SnO2 (rutile): strain along [001] under uniaxial stress for a specified band gap

The strain along [001] under uniaxial stress that brings the band gap of SnO2 (rutile) to 0.878 eV ± 0.020 eV is sought, using LDA in FLEUR. Crystal structures were relaxed beforehand with PBEsol. Only the following settings are available for runs: -3, -1.5, 0, +1.5 and +3 %.

Starting at -3 % gives 1.072 eV.

The first run already used a setting at the end of the range, and its value came out too high. That leaves only the settings on one side of it, so the next run uses 0 %. It gives 0.868 eV.

This is close enough to 0.878 eV. The search is complete.

An interpolation between runs puts the exact value of 0.878 eV near -0.15 %.